**Transverse strain of WB (Cmcm) as a function of strain along [001] under uniaxial stress**

This search varies the strain along [001] under uniaxial stress for WB (Cmcm). The target is a transverse strain of -0.25 %, give or take 0.05 %. The calculations use PBE in VASP 6.6.1. Calculations can be done for -1.5, -0.75, +0.75 and +1.5 % and for no other setting.

The first run, at -1.5 %, gives 0.48 %.

So far the result is too high. Since a crystal that is stretched in one direction usually shrinks across it, the next run uses +0.75 %. The result is -0.23 %. This is within the tolerance of the target, -0.25 %. The search ends here, after two runs.